**A search among crystals of three elements for a given volume per atom**

The goal was to identify which of 9 crystals of three elements has a volume per atom of 16.01 Å³ to within 0.40 Å³. For this purpose, the volume per atom was calculated with PET-OMat-S in UPET, one candidate after another. The known values of the mean atomic mass for the candidates are collected in the following table.

| candidate | mean atomic mass (u) |
|---|---|
| Sc3TlB (Pm-3m) | 70.01 |
| AlCu2Pt (R3m) | 87.29 |
| Co3RuN (C2) | 58.38 |
| Ga3InSb4 (I-42m) | 101.38 |
| Co2NiAg (P3m1) | 71.11 |
| FeCoNi2 (R-3m) | 58.04 |
| TaRu2N3 (P-6m2) | 70.85 |
| ZnNi3C (Pm-3m) | 50.69 |
| Mg2PdPt (Heusler) | 87.53 |

The choice of candidates was guided by earlier results for crystals of three elements, in which a higher mean atomic mass mostly goes together with a larger volume per atom. For the first candidate, Co2NiAg, we obtain a volume per atom of 12.70 Å³. The value falls short of the target, and we therefore selected AlCu2Pt, whose mean atomic mass of 87.29 u is higher. Its calculation gives 13.36 Å³. As the value lies below the target, the search continued with Mg2PdPt, which has a higher mean atomic mass of 87.53 u and gives 16.04 Å³. This crystal is therefore the one sought, and the search ended after three runs.